At which pressure does the lattice parameter c of Al2GaP2N (P3m1) reach 8.876 Å, within 0.004 Å? Calculations with PET-OMAD-S+D3(BJ) in UPET 0.3.1 answer this. Keep in mind that the crystal can be computed at 0, 1.5, 3 and 4.5 GPa only.

Starting at 0 GPa, we obtain 8.931 Å. It is known that pressure usually shortens the lattice parameters. Since the value so far is too high, this points the search toward 1.5 GPa, and that setting gives 8.902 Å. The linear estimate from the last two runs is about 2.8 GPa. The closest setting we can use is 3 GPa, and there the result is 8.875 Å. This is within the tolerance of the target, so the search ends here.